## Finding the pressure at which H5C9SClO (P-1) reaches a set band gap

Question: which pressure gives H5C9SClO (P-1) a band gap of 1.366 eV, within 0.005 eV? It is answered by runs with r2SCAN+D4 in the unnamed code. Results can be obtained for 0, 0.5, 1 and 2 GPa, and for no other settings.

To begin, 0 GPa is tried, giving 1.429 eV. At the outermost setting the value was already too high. The remaining settings therefore all lie on one side, and 1 GPa comes next, giving 1.366 eV. This is within the tolerance, so the search ends here.